The question here is which strain along [001] under uniaxial stress gives Sr3V2O7 (I4/mmm) a density of 5.371 g/cm³, within 0.006 g/cm³. I calculated it with PBEsol in SIESTA. I have -2, -1, 0, +1 and +2 % to choose from when setting up runs, and nothing in between.

I began with 0 % and got 5.431 g/cm³. The result so far is too high. Since stretching a crystal usually lowers its density, I moved to +2 %, which gives 5.371 g/cm³. That is within the tolerance, so the search ends here.